Share of Te replaced by Se and the volume per atom of CdTe (zinc blende)

We seek the share of Te replaced by Se that brings the volume per atom of CdTe (zinc blende) to 35.9 Å³, within 0.4 Å³, using BLYP calculations in SIESTA 5.4.2. The admissible settings are 0, 25, 50, 75 and 100 %, and no others.

First result, at 0 %, is 37.7 Å³. Since the first run already sat at an end of the range and came out too high, every remaining candidate lies on one side of it. Next: 50 %. Result: 34.1 Å³. The linear estimate is about 25 %, and the nearest setting available is 25 %. It gives 35.9 Å³. This is within the tolerance, and the search ends.